We look among 15 crystals of space group I4/mmm for one with a longitudinal speed of sound of 3.9 km/s, within 0.2 km/s. The candidates are calculated one after the other with PBEsol, using the unnamed code.

Earlier calculations give the volume per atom for every candidate, as set out in the following table.

```
candidate     volume per atom (Å³)
YNi2Si2                      14.55
La4InTe3                     32.95
Ti3VC4                        9.57
Mn2Al                        11.21
AgPdSn                       18.19
Na2La2Si3O10                 10.69
V7Cu                         12.77
NbMo2                        16.00
TaW2                         16.23
TaNb6                        17.53
CuPt8                        14.67
InNi3                        12.47
Lu3InN4                      13.00
Nb2Mo3                       16.11
YSc2AlN4                     11.42
```

Among crystals of space group I4/mmm, a larger volume per atom has mostly gone together with a lower longitudinal speed of sound in earlier results, and this is used to choose among the candidates. First, TaW2 is calculated, giving 4.9 km/s. As the result lies above the target, the next choice is AgPdSn, with a larger volume per atom of 18.19 Å³. It gives 4.0 km/s. Since this agrees with 3.9 km/s, the crystal sought has been found, after two runs.